At which biaxial strain in the (010) plane does the in-plane stress of Bi2O3 (P2_1/c) reach 2.89 GPa, within 0.30 GPa? Calculations with r2SCAN in VASP 6.6.1 answer this. Calculations are available only at -3, -1.5, +1.5 and +3 %.

A first run at +3 % yields 3.60 GPa. So far the result is too high, and more stretching needs more tensile stress. The search therefore continues with -1.5 %, giving -2.13 GPa. Since the results at -1.5 % and +3 % bracket the target, +1.5 % is tried next and gives 1.93 GPa. The neighbouring settings +1.5 % and +3 % bracket the target of 2.89 GPa, but neither result lies within the tolerance. The closest is +3 %, with 3.60 GPa. A straight line between the two results reaches the target at about +2.4 %.

All runs described above are collected here in order.

```
strain (%),in-plane stress (GPa)
3,3.60
-1.5,-2.13
1.5,1.93
```